The electron affinity should be 3.791 eV, within 0.090 eV. Candidates: 13 films that contain nitrogen, calculated in turn with PBE+D3 in SIESTA 5.4.2. Before the calculations, each structure was relaxed using PBEsol. Each candidate's band gap is already known from earlier calculations, as listed below.

```json
[
  {"candidate": "MgSiN2(100)", "crystal structure": "Pna2_1", "film": "10.6 Å", "band gap (eV)": 2.243},
  {"candidate": "AlGa4N5(10-10)", "crystal structure": "–", "film": "14 Å, Al at the surface", "band gap (eV)": 1.813},
  {"candidate": "Si2GeN4(010)", "crystal structure": "P2_1/m", "film": "4.4 Å", "band gap (eV)": 0.675},
  {"candidate": "InAlN2(11-20)", "crystal structure": "P3m1", "film": "9.9 Å", "band gap (eV)": 1.141},
  {"candidate": "MgGeN2(11-20)", "crystal structure": "P3m1", "film": "9.6 Å", "band gap (eV)": 0.756},
  {"candidate": "Mg2SiSnN4(100)", "crystal structure": "I-4", "film": "11.8 Å", "band gap (eV)": 0.203},
  {"candidate": "AlBN2(11-20)", "crystal structure": "R3m", "film": "8.5 Å", "band gap (eV)": 2.361},
  {"candidate": "GaN(10-10)", "crystal structure": "–", "film": "14 Å, Ga at the surface", "band gap (eV)": 1.758},
  {"candidate": "Ga4InN5(10-10)", "crystal structure": "–", "film": "14 Å, In at the surface", "band gap (eV)": 0.635},
  {"candidate": "ZnCdNCl(11-20)", "crystal structure": "R3m", "film": "5.2 Å", "band gap (eV)": 1.020},
  {"candidate": "ZnGeN2(11-20)", "crystal structure": "R3m", "film": "8.0 Å", "band gap (eV)": 0.475},
  {"candidate": "Ga4BN5(10-10)", "crystal structure": "–", "film": "14 Å, B at the surface", "band gap (eV)": 1.972},
  {"candidate": "AlGaInN3(001)", "crystal structure": "P2_1", "film": "9.8 Å", "band gap (eV)": 1.738}
]
```

The choice of candidates follows a trend seen earlier for films that contain nitrogen. Those with a larger band gap mostly have a smaller electron affinity. The first candidate is AlBN2(11-20). Its electron affinity comes out as 2.608 eV. Below target. Next is InAlN2(11-20), with a smaller band gap of 1.141 eV: 4.010 eV. The result is too high. Moving to a larger band gap, AlGaInN3(001) at 1.738 eV gives 4.287 eV. AlGaInN3(001) went the wrong way despite its band gap, so the band gap alone does not decide. Continuing. To bring the value down, MgSiN2(100) is chosen for its larger band gap (2.243 eV). Result: 2.331 eV. A straight line through the last two results puts the target at a band gap of about 1.866 eV. Nearest remaining: AlGa4N5(10-10) (1.813 eV), which gives 3.547 eV. Linear estimate: target near band gap 1.727 eV. GaN(10-10), at 1.758 eV, is closest among those left and gives 3.851 eV. That is within the tolerance around the target of 3.791 eV, so this crystal is the answer. The search took six runs.